Determination of the pressure that yields a prescribed band gap in Si2GeSnO8 (Imm2)

The pressure at which the band gap of Si2GeSnO8 (Imm2) reaches 3.321 eV, within 0.030 eV, is sought here by calculations with TPSS in VASP. The settings considered here are restricted to 0, 5, 10 and 15 GPa.

An initial run is made at 5 GPa and results in 2.902 eV.

The result falls short of the target. A second run, at 0 GPa, is needed to establish the direction, and it gives 2.673 eV.

A linear estimate from the last two runs places the target near 14.1 GPa. The closest setting available is 15 GPa, and it yields 3.324 eV.

This lies within the tolerance, and the search was concluded after three runs.